## Which of the crystals that contain titanium has the wanted formation energy

Which of 8 crystals that contain titanium has a formation energy of -0.4880 eV/atom, within 0.0300 eV/atom? The formation energy is calculated for one candidate at a time, with r2SCAN in the unnamed code.

The following table gives the volume per atom of each candidate. All values come from earlier calculations.

| candidate | structure | volume per atom (Å³) |
|---|---|---|
| TiTa2C3 | I4/mmm | 10.820 |
| TiAl4W | Amm2 | 15.271 |
| Zr3TiSi4Ge4 | C222 | 16.752 |
| TiTaNb2C4 | P4mm | 10.967 |
| Ti3VAl2N2 | P3m1 | 12.656 |
| ZrTiGe2O8 | Immm | 10.509 |
| Ti2TaPd3Ge3 | Amm2 | 15.598 |
| TiAl2Co | P4/mmm | 13.605 |

Earlier results for crystals that contain titanium show a trend. Those with a larger volume per atom mostly have a higher formation energy. This guides the choice of the next candidate.

The search starts with TiTa2C3, which gives -0.8979 eV/atom.

The result is below the target. Ti3VAl2N2 has a larger volume per atom (12.656 Å³) and is tried next. It gives -1.1890 eV/atom.

Ti3VAl2N2 went the wrong way. So the volume per atom alone does not decide the result. The search continues. Since the result is too low, a candidate with a larger volume per atom was selected, namely TiAl4W (15.271 Å³), which gives -0.2402 eV/atom.

The result is above the target. TiAl2Co has a smaller volume per atom (13.605 Å³) and is tried next. It gives -0.4784 eV/atom.

The target was -0.4880 eV/atom. This crystal meets it. No further candidates are needed.